Which of 9 crystals that contain indium has an elastic constant C44 of 64.83 GPa, within 2.00 GPa? The elastic constant C44 is calculated with PET-OMat-S in UPET, one candidate at a time. Earlier calculations give the mean nearest-neighbour distance for each candidate, as follows.

| candidate | mean nearest-neighbour distance (Å) |
|---|---|
| ZrInCoAu (P4mm) | 2.7943 |
| Ba2InPO6 (P4/mmm) | 2.0719 |
| YGaIn2O6 (P-6m2) | 2.1048 |
| ScIn3Pt2 (R3m) | 2.7588 |
| In4BSb2P3 (R3m) | 2.5174 |
| MgIn3Pt2 (R3m) | 2.7589 |
| Mn2GaInNi4 (R-3m) | 2.4818 |
| CuInS2 (I-42d) | 2.3731 |
| InAuSb2 (P3m1) | 2.7476 |

For crystals that contain indium, earlier results link a larger mean nearest-neighbour distance to a lower elastic constant C44 in most cases. The choice follows this rule.

1. Starting with In4BSb2P3 gives an elastic constant C44 of 13.75 GPa.
2. The value falls short of the target, so the next candidate has a smaller mean nearest-neighbour distance. Ba2InPO6, at 2.0719 Å, gives 65.30 GPa.

That is close enough to the target, and this crystal is the one looked for.